At what pressure does the lattice parameter c of MgZnW2O8 (P2) reach 4.935 Å, within 0.006 Å? To be settled by PBE calculations in VASP 6.6.1. The available settings are 0, 4, 8 and 12 GPa. No runs are possible between or beyond them.

At 8 GPa the result is 4.917 Å. The result is too low, and pressure usually shortens the lattice parameters. Moved to 4 GPa accordingly, which gives 4.948 Å. The target of 4.935 Å lies between the results of the neighbouring settings 4 GPa and 8 GPa. Both fall outside tolerance, so the search stops here. 4 GPa is the nearer, at 4.948 Å. A straight line between them meets the target at roughly 5.7 GPa.